There are 13 crystals of space group C2/m to choose from. The aim is a minimum direct gap of 5.874 eV, within 0.100 eV. Candidates are calculated one after the other with HSE06@PBE in GPAW 26.7.0. All structures had already been relaxed with r2SCAN. This is a different method from the one used for the values. We know the mean atomic mass of each candidate in advance. The table shows these values.

| candidate | mean atomic mass (u) |
|---|---|
| TaNbO5 | 50.55 |
| Li3Al2GaO6 | 20.04 |
| MgZn4O5 | 36.58 |
| Ge6Te3Se2S | 84.05 |
| Nb2O5 | 37.97 |
| ZnPb2O3 | 87.96 |
| ZnSn2O3 | 58.47 |
| CaC2 | 21.37 |
| Y2Ge2O7 | 39.55 |
| HfMoN2O2 | 55.74 |
| Ba4NbInO8 | 63.22 |
| ZnGe2O3 | 43.11 |
| NbAlO4 | 30.65 |

Earlier results for crystals of space group C2/m show a pattern. Those with a higher mean atomic mass mostly have a smaller minimum direct gap. This guides our choice among them.

The first crystal tried is ZnGe2O3. The result is 3.139 eV. This is below the target. A lower mean atomic mass should help. Li3Al2GaO6 has a mean atomic mass of 20.04 u, and its result is 7.389 eV. A linear estimate suggests a mean atomic mass of about 28.26 u. No remaining candidate is closer to this than NbAlO4, at 30.65 u. The calculation gives 5.786 eV. This value is close enough to 5.874 eV. The search is complete after three runs.